Using SIESTA with PBE, runs for HfTiO4 (P-4m2) at different values of pressure are made until the lattice parameter c comes within 0.0090 Å of 5.1495 Å. Runs can be done at 0, 3, 6 and 12 GPa only.

The search starts at 3 GPa, which gives 5.1971 Å. Because pressure usually shortens the lattice parameters, a value that is too high means stepping toward 12 GPa. Result: 5.0751 Å. A straight line through the last two runs reaches the target near 6.5 GPa. The nearest available setting is 6 GPa, which gives 5.1503 Å. This meets the tolerance. Search finished.